**Finding the pressure that gives Li4BrCl3 (R-3m) a target mean nearest-neighbour distance**

At which pressure does the mean nearest-neighbour distance of Li4BrCl3 (R-3m) reach 2.487 Å, within 0.010 Å? We answer this with PET-OMat-S calculations in UPET. Calculations can be done at 0, 2, 4 and 8 GPa only.

First run: 0 GPa, giving 2.608 Å. The last result is too high, and pressure usually brings the atoms closer together. The next setting is 4 GPa. It yields 2.515 Å. The step helped but was not enough. A run further on, at 8 GPa, gives 2.453 Å. 4 GPa and 8 GPa are neighbours, and the target of 2.487 Å falls between their results. Neither is within the tolerance. No setting meets the target. The nearest result is 2.515 Å, from 4 GPa. Linear interpolation puts the target at about 5.8 GPa.